Determination of the share of C replaced by Si at which TaC (rock salt) reaches a target bulk modulus

The question is at which share of C replaced by Si the bulk modulus of TaC (rock salt) equals 390 GPa, to within 10 GPa. It is answered by MACE-MPA-0 calculations carried out in MACE 0.3.16. Runs are available only at the following settings: 0, 25, 50, 75 and 100 %.

At 100 %, the calculated value is 114 GPa.
The first run used a setting at one end of the available range and gave a value below the target. Only settings on one side remain. The next run uses 50 % and gives 212 GPa.
Direction correct, step insufficient. Next run at 0 %: 385 GPa.
The search is terminated: the tolerance is satisfied after three runs.